### Matching a target density in HfZnO3 (R3c) through the biaxial strain in the (11-20) plane

The question is at which biaxial strain in the (11-20) plane the density of HfZnO3 (R3c) reaches 8.07 g/cm³, within 0.02 g/cm³. I answered it with calculations using PBE in VASP 6.6.1. Keep in mind that calculations could only be done for -2, -1, 0, +1 and +2 %.

At -2 %, the first calculation comes out at 8.37 g/cm³. Here the physics helps: stretching a crystal usually lowers its density. With the current value too high, the search moves to 0 %, giving 8.18 g/cm³. From a linear estimate through the last two runs, the target should be near +1.2 %. The closest available setting, +1 %, gives 8.08 g/cm³. That matches 8.07 g/cm³ within tolerance, so the search is done.